We search 12 crystals that contain cadmium for a volume per atom of 30.08 Å³, within 0.40 Å³, and calculate the volume per atom for one candidate at a time with OFR2 in VASP 6.6.1.

For every candidate, the mean atomic mass is already known. The table shows these values.

| candidate | structure | mean atomic mass (u) |
|---|---|---|
| CdSe | rock salt | 96 |
| Cd4Te3Se | Cm | 114 |
| GaCd2AgSe4 | I-42m | 90 |
| CdAu2SiTe4 | I-42m | 131 |
| Cd6SeS5 | P3m1 | 76 |
| ZnCd5O6 | R32 | 60 |
| CdS | P6_3mc | 72 |
| Al2GaCd3As3Se3 | Cm | 77 |
| CdAu2GeTe4 | I-42m | 136 |
| Cd4Te2SeS | Cm | 102 |
| TlCd2AgSe4 | I-42m | 107 |
| CdAu2SnTe4 | I-42m | 142 |

The choice follows a trend from earlier results. In crystals that contain cadmium, the volume per atom is mostly larger when the mean atomic mass is higher.

1. We begin the search with CdSe. Its volume per atom comes out as 22.43 Å³.
2. Because the result is too low, we move to a higher mean atomic mass and choose CdAu2SiTe4 (131 u). Its result is 30.23 Å³.

The search stops here, after two runs, because this crystal meets the target closely enough.